Calculations with PBEsol in VASP were used to find the pressure at which Li2O (antifluorite) attains a minimum direct gap of 5.584 eV, within 0.030 eV. Only the values 0, 3, 6 and 9 GPa can be sampled in the calculations.

The search was begun at 0 GPa, where 5.329 eV was obtained.

With the first run placed at the end of the range and its value found to be too low, the settings on one side were excluded. The calculation at 3 GPa followed and gave 5.584 eV. This result is within the tolerance, so the search was concluded.